Suppose we need Al2Ga3InN6 (P3m1) with a minimum direct gap of 0.94 eV, within 0.01 eV. Which biaxial strain in the (0001) plane achieves this? Calculations with PBEsol in VASP will tell. Calculations are available only at the following settings: -2.25, -1.5, -0.75 and 0 %.

A first calculation at 0 % returns 1.02 eV. Our first choice was an extreme setting, and it produced a value that is too high. Only one side of the range is left to search. Running −1.5 % gives 0.95 eV. This is within the tolerance, so the search ends.